Question: which of 13 crystals of space group P3m1 has a band gap of 2.57 eV, within 0.20 eV? The band gap is calculated one candidate at a time with HSE06 in VASP 6.6.1. The crystal structures had been relaxed with PBE before these calculations.

The mean atomic mass is already known for every candidate:

```
candidate  mean atomic mass (u)
MgBeO2                       16
Al4As3P                      45
MgZn2Te3                     90
YAlBN3                       28
In2BAs3                      78
InBN2                        38
B2PN                         17
AlGa2Sb3                     89
SiGe2Sn                      73
Si5Ge6Sn                     58
ScGaInN3                     45
Y3Sc2InN6                    46
HfTi2SnO8                    43
```

Among crystals of space group P3m1, a higher mean atomic mass has mostly gone with a smaller band gap in earlier results. The search uses this to pick candidates.

The first candidate is MgZn2Te3. Its band gap comes out as 2.10 eV. Too low, so a crystal with a lower mean atomic mass is next: AlGa2Sb3 (mean atomic mass 89 u). It gives 0.83 eV. The result for AlGa2Sb3 moved away from the target, against the rule of thumb. Mean atomic mass is not all that counts. The search continues. To bring the value up, Si5Ge6Sn is chosen for its lower mean atomic mass (58 u). Result: 0.33 eV. The rule of thumb fails for Si5Ge6Sn: its result moved away from the target. So mean atomic mass is not the only factor. The search goes on. To bring the value up, YAlBN3 is chosen for its lower mean atomic mass (28 u). Result: 2.57 eV. This crystal matches the target within the tolerance, which ends the search after four runs.